Calculations with PBE in ABINIT are used, one candidate at a time, to find which of 11 crystals of space group R3m that contain nitrogen has a minimum direct gap of 3.737 eV to within 0.100 eV. Before these calculations, all structures were relaxed with PBEsol. The mean atomic mass is already known for every candidate and is listed below.

```
candidate  mean atomic mass (u)
ZrGe2N4                   41.79
ScInN2                    46.95
ZnSiN2                    30.37
ScAl2InN4                 33.72
Al2B3N5                   15.64
YAlB2N4                   24.19
AlBPN                     20.69
Y2GaInN4                  52.30
AlBN2                     16.45
Y2ScInN4                  49.20
MgSiN2                    20.10
```

Among crystals of space group R3m that contain nitrogen, a higher mean atomic mass has mostly gone with a smaller minimum direct gap in earlier results, and the choice of candidates follows this.

With ScInN2 as the first candidate, the result is 1.420 eV.

The result is too low, so the next candidate should have a lower mean atomic mass: Al2B3N5, at 15.64 u, which gives 3.674 eV.

Here the tolerance is met, and this crystal is the one that was looked for.